The question here is which of 9 crystals that contain oxygen has a minimum direct gap of 3.7 eV to within 0.1 eV. We calculate the minimum direct gap candidate by candidate with PBE, using VASP. Each candidate's formation energy is already available from earlier calculations, and we list these values here.

| candidate | formation energy (eV/atom) |
|---|---|
| La3TaO7 (Cmmm) | -3.38 |
| Lu4S5O (Cm) | -2.17 |
| SnO2 (I-42d) | -1.31 |
| GaPO4 (Pmc2_1) | -1.72 |
| ZrWO5 (Pmm2) | -2.54 |
| NaZr2BiO6 (P4mm) | -2.57 |
| La2YTaO7 (Cmmm) | -3.33 |
| ScInCu2O4 (P2/m) | -1.74 |
| ZnGa2O4 (R3m) | -1.67 |

Earlier results for crystals that contain oxygen show that those with a higher formation energy mostly have a smaller minimum direct gap, and we use this to guide the choice among them.

First in line is Lu4S5O. Its minimum direct gap is 2.3 eV.

To bring the result up, we pick a crystal with a lower formation energy, namely La3TaO7 (-3.38 eV/atom), and obtain 3.7 eV.

This meets the target of 3.7 eV within the tolerance, so the search ends with this crystal.